### Volume per atom of Co8Si3Ge (Pm) as a function of biaxial strain in the (001) plane

At which biaxial strain in the (001) plane does Co8Si3Ge (Pm) reach a volume per atom of 10.926 Å³, to within 0.009 Å³? This is settled by MACE-MPA-0 calculations run in MACE. Of all possible settings, only 0, +0.5, +1 and +1.5 % can be used in a run.

A first run is made at 0 % and gives 10.859 Å³. With the value too low and the fact that stretching a crystal usually gives it more volume, +1 % is the next setting to run. It yields 10.983 Å³. A straight line through the last two runs reaches the target near +0.54 %. The nearest available setting is +0.5 %, which gives 10.921 Å³. This meets the tolerance. Search finished.